Finding the strain along [001] under uniaxial stress that gives Co3NiSi8 (C2/m) its desired mean nearest-neighbour distance

Calculations with PBE, performed in GPAW 26.7.0, are used to locate the strain along [001] under uniaxial stress at which Co3NiSi8 (C2/m) has a mean nearest-neighbour distance of 2.3103 Å, within 0.0010 Å. Within this study, a crystal can be computed at -3.6, -2.4, -1.2 and 0 % only.

The first run, at 0 %, gives 2.3192 Å.
It is well established that stretching a crystal usually moves its atoms apart. As the current result was too high, the setting -1.2 % was the sensible next choice, and it returned 2.3133 Å.
The step helped but fell short, so the setting is pushed on to -2.4 %, giving 2.3068 Å.
No setting met the target. The results at -2.4 % and -1.2 %, which are neighbouring settings, bracket 2.3103 Å, yet neither lies within the tolerance. The closer of the two is -1.2 %, at 2.3133 Å, and a straight-line interpolation between them reaches the target near -1.8 %.

Taken together, the runs described above are set out in the table that follows, in chronological order.

| strain (%) | mean nearest-neighbour distance (Å) |
|---|---|
| 0 | 2.3192 |
| -1.2 | 2.3133 |
| -2.4 | 2.3068 |